**Setting biaxial strain in the (110) plane to reach a chosen in-plane stress in AgGaS2 (I-42d)**

At which biaxial strain in the (110) plane does the in-plane stress of AgGaS2 (I-42d) reach 3.3 GPa, within 0.3 GPa? This is determined here through PBEsol calculations in the unnamed code. The admissible settings are limited to -3, -1.5, +1.5 and +3 %.

At -1.5 %, the initial calculation yields -1.7 GPa. At this stage the result is too low. It is known that more stretching needs more tensile stress. The search therefore moves to +1.5 %, where the value is 1.7 GPa.

A straight line through the last two runs reaches the target at about +2.9 %. The nearest available setting, +3 %, gives 3.3 GPa. The target is thereby reached within the tolerance, which ends the search after a total of three runs.